# Picking a crystal with a set minimum direct gap from crystals that contain aluminium

Among 15 crystals that contain aluminium, we look for one with a minimum direct gap of 3.28 eV, within 0.20 eV, calculating each candidate separately with HSE06 in VASP. All geometries had been relaxed with PBEsol prior to the calculations reported here. The known values of the mean atomic mass for all candidates are as follows.

```
candidate      structure  mean atomic mass (u)
AlBSb2             P-4m2                  70.3
Ga3AlAs4           P-43m                  67.0
ZnAlInO4             R3m                  38.7
Al4GaSb2P3           R3m                  51.4
Al4GaIn3O12           R3                  35.7
AlP          zinc blende                  29.0
YAl5N6              P3m1                  25.7
Al2BiAs              R3m                  84.5
AlP             wurtzite                  29.0
Al3SbP2            I-4m2                  44.1
ScAlN2            Pmc2_1                  25.0
Al2InP3             P3m1                  43.6
Al2SiO5             Pnma                  20.3
ScAl2InO6             Cm                  31.0
AlB3As4            P-43m                  44.9
```

For crystals that contain aluminium, earlier results suggest that the mean atomic mass and the minimum direct gap tend to move in opposite directions. Candidates with a higher mean atomic mass are therefore expected to have a smaller minimum direct gap. For Al4GaSb2P3, the first candidate, the calculated minimum direct gap is 0.54 eV. The value falls short of the target, so the next choice is ScAlN2, whose mean atomic mass is lower at 25.0 u. Its result is 3.37 eV. This is the crystal that was sought, and no further candidates need to be checked.